Matching a wanted band gap within crystals that contain calcium

Among 10 crystals that contain calcium, I looked for one with a band gap of 1.24 eV, within 0.10 eV. I calculated the band gap with PBEsol in the unnamed code, one candidate at a time.

From earlier calculations I already have the formation energy of every candidate. They are listed here:

```json
[
  {"candidate": "CaMnAsBr", "structure": "Pmm2", "formation energy (eV/atom)": -0.6420},
  {"candidate": "CaPd5Se", "structure": "P4/mmm", "formation energy (eV/atom)": -0.4221},
  {"candidate": "Ca2Ir2O5", "structure": "Pbam", "formation energy (eV/atom)": -1.6300},
  {"candidate": "Ca3In3CdPb", "structure": "R-3m", "formation energy (eV/atom)": -0.2484},
  {"candidate": "Ca3HgO4", "structure": "P4/mmm", "formation energy (eV/atom)": -2.3606},
  {"candidate": "SrCaZr2O6", "structure": "Fm-3m", "formation energy (eV/atom)": -3.2537},
  {"candidate": "BaCaHf2O6", "structure": "Pm", "formation energy (eV/atom)": -3.3569},
  {"candidate": "CaZrC4", "structure": "C2/m", "formation energy (eV/atom)": -0.0185},
  {"candidate": "Ca2TaBiO6", "structure": "Pmm2", "formation energy (eV/atom)": -2.4313},
  {"candidate": "Ca2ClF3", "structure": "R3m", "formation energy (eV/atom)": -3.5479}
]
```

In my earlier results for crystals that contain calcium, those with a higher formation energy mostly have a smaller band gap. I used this to guide the choice, but only within crystals that contain calcium.

The first candidate was CaZrC4. Its band gap came out as 0.00 eV. Too low. I picked CaMnAsBr next, with a lower formation energy of −0.6420 eV/atom, and obtained 0.00 eV. That is too low, so I moved to a crystal with a lower formation energy: Ca2Ir2O5, at −1.6300 eV/atom. It gave 0.00 eV. The result was below the target, so the next run was Ca2TaBiO6, with its lower formation energy of −2.4313 eV/atom. It gave 1.57 eV. A straight line through the last two results puts the target at a formation energy of about −2.2629 eV/atom. Of the candidates left, Ca3HgO4 comes nearest with −2.3606 eV/atom, and it gave 0.17 eV. The search ended with no crystal found. From the rule I followed and the values collected so far, I expected the formation energy of the wanted crystal to fall between −2.4313 eV/atom and −2.3606 eV/atom. No candidate left untried has a formation energy in that interval. Of the crystals I did compute, Ca2TaBiO6 came closest, with 1.57 eV.